For CoWP (Pnma), the share of W replaced by Mn is sought at which the density comes to 9.977 g/cm³, within 0.300 g/cm³. Each run is a calculation with MACE-MPA-0 in MACE. The set of settings at which calculations were possible is limited to 0, 25, 50, 75 and 100 %.

The search begins at 0 %, where the value obtained is 12.663 g/cm³. A value that is too high at an extreme setting leaves only one direction open. Accordingly, 25 % was examined next, and it gave 11.372 g/cm³. A straight line through the last two results reaches the target at about 52 %. The nearest available setting is 50 %, which gives 10.002 g/cm³. This lies within the tolerance around the target of 9.977 g/cm³, and the search ends after three runs.

The following table gathers the runs described in this section, listed in the order in which they were performed.

| share replaced (%) | density (g/cm³) |
|---|---|
| 0 | 12.663 |
| 25 | 11.372 |
| 50 | 10.002 |